Target: an effective hole mass of 0.42 mₑ ± 0.02 mₑ, among 11 crystals that contain indium. Each effective hole mass is calculated individually with PBEsol in the unnamed plane-wave code. The table lists the minimum direct gap of each candidate, taken from earlier calculations.

| candidate | structure | minimum direct gap (eV) |
|---|---|---|
| Ba3In2Se3O3 | Imm2 | 0.48 |
| Sc2AlIn2N5 | R3m | 2.22 |
| Sc2Al2InN5 | C2/m | 1.96 |
| AlInC3N6 | R3c | 2.36 |
| YSc4InN6 | Pm | 0.46 |
| YSc2In2N5 | R3m | 1.67 |
| AlInP2 | Pmc2_1 | 1.59 |
| InAlN2 | P-6m2 | 1.31 |
| Al2Ga3InAs6 | P31m | 0.41 |
| Al3In3Sb5As | Pmm2 | 0.36 |
| LiInTe2 | I-42d | 1.47 |

The choice of candidate follows a trend seen in earlier results for crystals that contain indium: a larger minimum direct gap mostly comes with a larger effective hole mass. For AlInP2, the first candidate, the calculated effective hole mass is 0.31 mₑ. The value falls short. YSc2In2N5, with a larger minimum direct gap of 1.67 eV, is tried next and gives 0.41 mₑ. With this result, the sought crystal is found and the search is complete.